# Screening crystals of three elements by static permittivity

Question: which of 10 crystals of three elements has a static permittivity of 15.1, within 0.4? We calculate the static permittivity with PBE+D3(BJ) in the unnamed plane-wave code, one candidate at a time.

Here is the band gap of each candidate, known from earlier calculations:

```
candidate        band gap (eV)
WSeS (P6_3mc)            0.811
CaMg3Cl8 (C2/m)          5.270
MgZnCl4 (C2/m)           4.391
ZrHfI8 (P2)              1.754
Cd3Br2Cl4 (P-1)          2.991
AlCuSe2 (R-3m)           0.980
HfSnS4 (P-3m1)           0.900
HfSiO4 (F-43m)           4.775
CaCdBr4 (P2/m)           3.018
HfTiCl8 (P2)             2.368
```

In earlier results for crystals of three elements, band gap and static permittivity mostly move in opposite directions: a larger band gap, a lower static permittivity. That tells us where to look. The first run, for CaMg3Cl8, gives 5.6. The value falls short. A smaller band gap should help, so HfTiCl8, at 2.368 eV. It gives 6.3. Too low. So next a crystal with a smaller band gap: HfSnS4, whose band gap is 0.900 eV. It gives 22.3. The last two results, on a straight line, point to a band gap of about 1.561 eV. ZrHfI8 is closest with 1.754 eV and gives 8.3. Linear estimate from the last two results: a band gap of about 1.339 eV. The closest remaining candidate is AlCuSe2 (0.980 eV). Result: 10.7. After five runs, the search ends without a match. The rule behind the search, together with the results, puts the band gap of the wanted crystal between 0.900 eV and 0.980 eV, and no candidate we have not yet tried lies in that interval. The nearest result was for AlCuSe2, with 10.7.